We have 11 films with (110) faces and want the one whose ionisation energy is 7.3 eV, within 0.1 eV. Each candidate gets its own PBE calculation in the unnamed plane-wave code, one after another. The earlier calculations give us the band gap of every candidate, as the table shows:

| candidate | crystal structure | film | band gap (eV) |
|---|---|---|---|
| Si2GeC(110) | Pmc2_1 | 6.0 Å | 0.39 |
| RbAu(110) | CsCl type | 14.8 Å | 0.73 |
| Li2S(110) | antifluorite | 8.1 Å | 3.60 |
| AlAgSe2(110) | I-42d | 10.7 Å | 1.63 |
| AlCuSe2(110) | I-42d | 6.0 Å | 0.75 |
| TiO2(110) | C2/m | 7.2 Å | 2.84 |
| Li5Zn7In2P7(110) | – | 14 Å, In at the surface | 0.83 |
| HfO2(110) | P4_2/mnm | 10.4 Å | 2.74 |
| ZnSe(110) | zinc blende | 18.3 Å | 1.49 |
| MgSe(110) | rock salt | 9.7 Å | 0.76 |
| GaSb(110) | zinc blende | 8.8 Å | 0.52 |

What guides the choice is a trend in earlier results for films with (110) faces: where the band gap is larger, the ionisation energy is mostly higher too.

Beginning with Li5Zn7In2P7(110), we get an ionisation energy of 3.9 eV.

We're below the target, so we pick TiO2(110), whose band gap of 2.84 eV is larger. That gives 7.3 eV.

That matches the target of 7.3 eV, so this is the crystal the search was after.